The aim is to find, among 15 crystals of space group R3c, one with a refractive index of 2.924 (tolerance 0.020). Candidates are calculated one by one using PBE in VASP 6.6.1. For each candidate, the band gap is already known from earlier calculations and is given here.

| candidate | band gap (eV) |
|---|---|
| LiNbO3 | 3.5 |
| YScO3 | 4.5 |
| LuYO3 | 4.5 |
| MgHfO3 | 5.2 |
| MgTiO3 | 3.4 |
| ScInO3 | 2.7 |
| LuGaO3 | 3.0 |
| AlGaO3 | 3.6 |
| MgZrO3 | 4.7 |
| Ag3SbS3 | 0.9 |
| ScAlO3 | 4.7 |
| NaNbO3 | 2.8 |
| AlBiO3 | 2.9 |
| ZrZnO3 | 3.6 |
| HfZnO3 | 3.4 |

For crystals of space group R3c, earlier results link a larger band gap to a lower refractive index in most cases, so candidates were chosen with this in mind. The search begins with NaNbO3, whose refractive index comes out at 2.268. With the result too low, the next choice is Ag3SbS3, which has a smaller band gap (0.9 eV). The calculation gives 2.933. This crystal meets the target within the tolerance, and the search finished after two runs.